The aim was to find the biaxial strain in the (001) plane at which the minimum direct gap of SiGe (zinc blende) reached 1.766 eV, within 0.009 eV. This was determined by calculations with PBE in FLEUR. The crystal structures had been relaxed beforehand with PBEsol. The available settings were limited to -2.4, -1.6, -0.8 and 0 %, and no runs were made at other values.

Starting at 0 %, the calculation returned 1.588 eV.

The first run, at an extreme setting, had fallen short of the target. With only one direction open, -1.6 % came next. Its result was 1.711 eV.

The straight line through the two most recent results crossed the target near -2.32 %. At -2.4 %, the nearest available setting, the result was 1.766 eV.

With this value inside the tolerance, the search was complete after three runs.